### Target density of FeMoSi2 (P2_1) and the corresponding biaxial strain in the (001) plane

We require the biaxial strain in the (001) plane that brings the density of FeMoSi2 (P2_1) to 6.48 g/cm³ (tolerance 0.01 g/cm³). Runs were made with MACE at the MACE-MPA-0 level. For this study, calculations are possible at -1, 0, +1 and +2 % and at no other setting.

A first calculation at 0 % yields 6.64 g/cm³.

With the current result too high, the search moves to +2 %, because stretching a crystal usually lowers its density. The new value is 6.48 g/cm³.

That lies within tolerance, and no further runs are needed.